RbGeIBr2 (P4/mmm): finding the pressure that gives the wanted lattice parameter c

Here the goal is a lattice parameter c of 5.70 Å for RbGeIBr2 (P4/mmm), within 0.02 Å, and the setting to vary is pressure. All runs use PBE+D3(BJ)-ATM in the unnamed plane-wave code. Keep in mind that calculations could only be done for 0, 2, 4 and 8 GPa.

Starting at 0 GPa, the result is 5.86 Å.

Here the physics helps: pressure usually shortens the lattice parameters. With the current value too high, the search moves to 2 GPa, giving 5.71 Å.

That matches 5.70 Å within tolerance, so the search is done.